**Finding the right mean nearest-neighbour distance among crystals of space group Fm-3m**

Here the search runs over 14 crystals of space group Fm-3m: the aim is a mean nearest-neighbour distance of 3.0896 Å, within 0.0400 Å, and each candidate is calculated on its own with PET-OMAD-S+D3(BJ) in UPET 0.3.1.

The mean atomic mass of each candidate is already known, and is listed below.

```
candidate  mean atomic mass (u)
Ba2CdWO6                  66.69
BaSrTi2O6                 41.67
Ba2LuTaO6                 72.66
Na2LuAgI6                109.02
Ba2ZrHfO6                 64.04
K2LuAgI6                 112.24
NaSbF6                    32.34
Ba2HfTiO6                 59.70
KLaTi2O6                  36.97
Ba2ZnWO6                  61.99
Ba2TiSnO6                 53.72
Cs2NaYBr6                 85.71
Sr2TiSnO6                 43.78
Ba2ZnMoO6                 53.20
```

The choice is guided by what earlier results show for crystals of space group Fm-3m: those with a higher mean atomic mass mostly also have a larger mean nearest-neighbour distance. We start with Ba2TiSnO6, which gives 2.1464 Å. Too low, so we turn to a higher mean atomic mass, choosing Na2LuAgI6 (109.02 u), which gives 3.1097 Å. This is the crystal being sought, so the search ends here.